The task is to tune the share of Cl replaced by I for CsCl (CsCl type) until its Debye temperature is 119 K, give or take 2 K. Each run is a PBEsol calculation in Quantum ESPRESSO. The available settings are 0, 25, 50, 75 and 100 %. No other values can be run.

The search begins at 50 %, where the value is 136 K.

That is above the target. A single run cannot tell the direction, so we also try 75 %. It gives 127 K.

A straight line through the last two runs reaches the target at about 97 %. The nearest available setting is 100 %. It gives 120 K.

That is close enough to 119 K. We stop here.